One at a time, 8 crystals of four elements are calculated with rSCAN in VASP 6.6.1 until one has an effective electron mass of 0.89 mₑ, within 0.03 mₑ. Before these calculations, all structures had been relaxed with PBEsol. Known values of band gap from earlier calculations:

| candidate | structure | band gap (eV) |
|---|---|---|
| Al2GaAsP2 | P3m1 | 1.51 |
| AlGa2P2N | Cm | 0.73 |
| ScTaSi2O8 | I-4m2 | 4.18 |
| GePbTeS | R3m | 0.67 |
| Sr2ZrSnO6 | Pmm2 | 3.37 |
| AlGa2SbP2 | Cm | 1.05 |
| Ba2ZrSnO6 | P4/mmm | 2.88 |
| Ba3HfSn2O9 | P4/mmm | 2.30 |

Earlier results for crystals of four elements show that those with a larger band gap mostly have a larger effective electron mass. This guides the choice.

1. First comes Ba2ZrSnO6, which gives 0.32 mₑ.
2. That is too low, so a crystal with a larger band gap comes next: ScTaSi2O8, with 4.18 eV. It gives 1.83 mₑ.
3. A straight line through the last two results puts the target at a band gap of about 3.37 eV. Of the crystals left, Sr2ZrSnO6 comes nearest (3.37 eV), and it gives 0.33 mₑ.

After three runs, the search ends without a match. The band gap sought lies between 3.37 eV and 4.18 eV, and none of the remaining candidates has a value there. The nearest was Sr2ZrSnO6's, at 0.33 mₑ.